## Finding the pressure that gives TaNbV2Si4 (Pmmm) a target lattice parameter b

Goal of this workflow: a lattice parameter b of 4.319 Å (within 0.007 Å) for TaNbV2Si4 (Pmmm), reached by adjusting the pressure. Each run is a PBEsol calculation in GPAW. Only the following settings are available for runs: 0, 4, 8 and 12 GPa.

Our first setting is 0 GPa, which gives 4.414 Å. So far the value is too high, and pressure usually shortens the lattice parameters. That points to 8 GPa as the next setting, and it gives 4.316 Å. At 8 GPa we reach 4.316 Å, so the target is met. In all, two runs were needed.